Here is a search problem. For Hg2TeO3 (Pma2), at which pressure does the mean nearest-neighbour distance come to 2.041 Å within 0.002 Å? The runs use PBE+D3(BJ) in VASP. Keep in mind that results can be obtained for 0, 0.5, 1, 1.5 and 2 GPa only, so those are the settings we can check.

Run one is at 0 GPa and yields 2.013 Å. We began at one end of the range and got a value below the target. The search can only continue in one direction now. Trying 1 GPa gives 2.030 Å. A linear estimate from the last two runs puts the target at roughly 1.65 GPa. The nearest setting we can use is 1.5 GPa, which gives 2.042 Å. We are within the tolerance now, and the search stops.

Here is the complete list of runs, in the order in which they were done.

```
pressure (GPa)  mean nearest-neighbour distance (Å)
0                                             2.013
1                                             2.030
1.5                                           2.042
```